The question was which of 12 crystals that contain aluminium had an elastic constant C33 of 69.7 GPa, within 7.0 GPa. It was answered by PET-OMat-S calculations in UPET 0.3.1, one candidate after another. Before the search, the formation energy of each candidate was already known from earlier calculations:

| candidate | structure | formation energy (eV/atom) |
|---|---|---|
| ZrHfAlAsTe2 | P-4m2 | -0.77 |
| Al5Cd2 | I4/mmm | 0.10 |
| Al3Cu2Pt | P4/mmm | -0.45 |
| Al4Ni2Ru2Mo | P3m1 | -0.07 |
| Al4CoRh2Ru | P4mm | -0.86 |
| Al4Pb | R-3m | 0.20 |
| Hf4AlGeC2 | P-6m2 | -0.79 |
| AlCuSiSe4 | I-4 | -0.53 |
| Al5NiPt | R3m | -0.33 |
| Al2GaAsN2 | I-4m2 | -0.54 |
| AlSb | wurtzite | -0.14 |
| AlCuPt | I4mm | -0.58 |

Earlier results for crystals that contain aluminium showed that those with a higher formation energy mostly had a lower elastic constant C33. This guided the choice of candidates.

The search began with Al3Cu2Pt, whose elastic constant C33 came out as 219.1 GPa.

Since the value was too high, Al4Pb was calculated next, as its formation energy of 0.20 eV/atom was higher. The result was 71.1 GPa.

The target of 69.7 GPa was met by Al4Pb, at 71.1 GPa, after two runs.